This section describes how I searched for the biaxial strain in the (001) plane at which the minimum direct gap of LiAg3Cl4 (C2/m) equals 1.37 eV within 0.01 eV, with calculations at the PBE level in FLEUR MaX-R8.1. Only -1.5, 0, +1.5 and +3 % can be used as settings.

The first run, at −1.5 %, gives 1.55 eV. First run: an extreme setting, and the value is too high. There is nothing further out in that direction, so the search moves the other way. +1.5 % gives 1.43 eV.

Drawing a straight line through the two most recent results puts the target at roughly +3.0 %. The nearest setting I can use is +3 %. It gives 1.37 eV. This falls within the tolerance, which ends the search after three runs.

All runs discussed above are listed in the table that follows, from first to last.

```
strain (%),minimum direct gap (eV)
-1.5,1.55
1.5,1.43
3,1.37
```